The target is a maximum zone-centre phonon frequency without LO shift of 895.70 cm⁻¹, within 20.00 cm⁻¹. The candidates are 12 crystals that contain niobium. They are calculated one after the other with PET-MAD-S 1.6 in UPET. The following table gives the mean atomic mass, known in advance, for all candidates:

| candidate | mean atomic mass (u) |
|---|---|
| NbMo3 (P4/mmm) | 95.2 |
| TaNbMo4 (Cmmm) | 109.6 |
| TaNbP2 (P4/mmm) | 84.0 |
| TaNb3VN5 (R3m) | 58.1 |
| Zr3Nb5Si8 (Pm) | 60.2 |
| Hf3Nb2C5 (I4/mmm) | 78.1 |
| Nb3V2CN4 (Amm2) | 44.9 |
| Ti2NbWSi4 (Pmm2) | 60.6 |
| NbAuGeC (R3m) | 93.6 |
| Li2NbVO6 (R3) | 25.4 |
| Hf2Nb3SiCN3 (Imm2) | 71.8 |
| Ta4Nb3C7 (R-3m) | 77.6 |

Earlier work on crystals that contain niobium links mean atomic mass to maximum zone-centre phonon frequency without LO shift. A higher mean atomic mass mostly comes with a lower maximum zone-centre phonon frequency without LO shift. The choice of candidates follows this.

First comes Zr3Nb5Si8. The calculated maximum zone-centre phonon frequency without LO shift is 458.01 cm⁻¹. Too low. Next comes Li2NbVO6, whose mean atomic mass is lower at 25.4 u. Its result is 889.45 cm⁻¹. This crystal is the one we were looking for. The search ends after two runs.